### Finding the share of Hf replaced by Nb that gives HfC (rock salt) the wanted bulk modulus

The question here is at which share of Hf replaced by Nb the bulk modulus of HfC (rock salt) reaches 286.95 GPa, within 3.00 GPa. Calculations with PBEsol in Quantum ESPRESSO 7.5 are used to answer it. Calculations can be run only at the following settings: 0, 25, 50, 75 and 100 %.

The search begins at 0 %. The result is 254.48 GPa.

The starting setting sat at the edge of what is available, and the value it produced is too low. That leaves only settings on one side. Running 50 % next gives 287.56 GPa.

That result is close enough to 286.95 GPa, and the search stops.

An interpolation between the runs gives about 49.1 % as the setting for exactly 286.95 GPa.